Here the aim is to find, among 13 crystals of four elements, one with a mean nearest-neighbour distance of 2.0351 Å, within 0.0300 Å. The calculations use PET-MAD-S 1.6 in UPET 0.3.1 and cover one candidate at a time. The table below lists the mean atomic mass of each candidate. These values are already known.

```
candidate    structure  mean atomic mass (u)
Ba2LaTaO6         C2/m                 69.05
Mg2Hg4Te3S3       P3m1                110.83
ZnSiSbAs           R3m                 72.54
Hf2V2Si3Ge          Pm                 76.97
La2AlGaO6       P4/mmm                 47.05
InB5Sb4As2        P3m1                 67.15
GaAgB4C4          P2/m                 26.89
Zn3Cd3Te5Se       P3m1                104.20
Ga6SbPS4          C2/m                 58.28
Mg2Zn2H5F3          Cm                 20.12
TaNbMo2As4          Pm                 95.68
Ag2GePbS4         Ama2                 77.98
NaY2CuS4          Cmcm                 49.07
```

Earlier results for crystals of four elements show that those with a higher mean atomic mass mostly have a larger mean nearest-neighbour distance. This guides the choice.

1. The search begins with Ga6SbPS4, which gives 2.5317 Å.
2. This lies above the target. A crystal with a lower mean atomic mass is tried next: Mg2Zn2H5F3, at 20.12 u. The result is 1.8437 Å.
3. By a linear estimate, the target needs a mean atomic mass of about 30.74 u. Among the remaining crystals, GaAgB4C4 is closest (26.89 u). It gives 1.6932 Å.
4. This is further from the target than before, although the rule of thumb said otherwise. The case of GaAgB4C4 shows that the mean atomic mass is not all that counts. The search goes on. As the result is too low, NaY2CuS4 is calculated next, its mean atomic mass of 49.07 u being higher. It yields 2.5563 Å.
5. Since this is too high, La2AlGaO6 is chosen next. Its mean atomic mass, 47.05 u, is lower. It gives 2.0530 Å.

This is the crystal that was looked for. The search ends here.